Target density of Zr3Hf3N4O6 (Cm) by varying the strain along [010] under uniaxial stress

Using CP2K and PBE, we sought the strain along [010] under uniaxial stress at which the density of Zr3Hf3N4O6 (Cm) comes to 6.977 g/cm³, with a tolerance of 0.004 g/cm³. Runs are available only at 0, +1, +2 and +3 %.

Starting at +2 %, we obtain 6.949 g/cm³.

The value so far is too low. Since stretching a crystal usually lowers its density, the next setting is 0 %, which gives 7.003 g/cm³.

From a straight line through the last two runs, the estimate is +1.0 %. The run at +1 %, nearest to it, gives 6.976 g/cm³.

The result is within tolerance, which ends the search after three runs.

All runs, in the order made:

```
strain (%)  density (g/cm³)
2                     6.949
0                     7.003
1                     6.976
```